Locating a crystal with a specified density among crystals of three elements

Of 9 crystals of three elements, the aim was to identify one with a density of 5.83 g/cm³, to within 0.20 g/cm³. The density was obtained with PET-MAD-S 1.6 in UPET 0.3.1, candidate by candidate. The search made use of the mean atomic mass, known for every candidate, as listed in the following table.

| candidate | mean atomic mass (u) |
|---|---|
| Ti2WSi6 (C222) | 50 |
| LiInO2 (I4_1/amd) | 38 |
| BaLi2Si (Pmmn) | 45 |
| Zr2CN (Fd-3m) | 52 |
| Zr3HfSi8 (C222) | 56 |
| Ta2CdMo (Heusler) | 143 |
| TiSnO4 (I-4m2) | 38 |
| Zn4CdS5 (R3m) | 53 |
| MgSiN2 (R3m) | 20 |

The choice was guided by earlier results for crystals of three elements, in which a higher mean atomic mass mostly went with a higher density.

Starting with Zr2CN, the density was found to be 6.87 g/cm³. This was too high, so a crystal with a lower mean atomic mass was tried next: LiInO2, with a mean atomic mass of 38 u. It gave 5.85 g/cm³. This crystal met the target within the tolerance, which concluded the search after two runs.